Lattice parameter a of HgS (zinc blende) as a function of share of Hg replaced by Pb

The question is which share of Hg replaced by Pb brings the lattice parameter a of HgS (zinc blende) to 6.076 Å, with a tolerance of 0.030 Å. It is answered with PET-MAD-S 1.6 calculations in UPET. No runs can be made at settings other than 0, 25, 75 and 100 %.

Starting at 100 %, the result is 6.607 Å. The first run used the setting at one end of the range. Its value was too high. Only settings on one side are left, so 75 % is next. It gives 6.419 Å. A linear estimate based on the last two runs gives roughly 29 %. The next run uses 25 %, nearest to that, and yields 6.093 Å. The result lies close enough to the target of 6.076 Å, so no further run is needed.